We search for the biaxial strain in the (0001) plane that brings the minimum direct gap of WMoTe2Se2 (P3m1) to 1.033 eV, allowing 0.009 eV, using LDA in GPAW 26.7.0. Structures used here come from earlier relaxations with PBE+D3(BJ). The setting can take the values 0, +0.75, +1.5 and +2.25 %, and runs at intermediate settings are not possible.

We start at 0 % and obtain 1.158 eV. Run one was made at the edge of the available settings. Its value was too high, which leaves settings on one side only. Setting +0.75 % comes next and gives 1.092 eV. Drawing a straight line through the last two points gives about +1.42 %. The nearest setting we can use, +1.5 %, yields 1.030 eV. With this, the target is met and the search is complete.